Using PBEsol in VASP, we search for the strain along [0001] under uniaxial stress that brings the minimum direct gap of Zn3Cd2Se2S3 (R3m) to 1.08 eV, accepting any result within 0.01 eV. Only the settings 0, +0.8, +1.6 and +2.4 % are available for runs.

Our first calculation was done at 0 %. It gives 1.12 eV. The first run already used the setting at the end of the range, and its value came out too high. Only settings on one side remain, so the next run used +1.6 %, which gave 1.03 eV. Drawing a straight line through the last two results puts the target at roughly +0.71 %. The next run was therefore at +0.8 %, the nearest available setting, and gives 1.08 eV. That result falls inside the tolerance, and the search ends after three runs.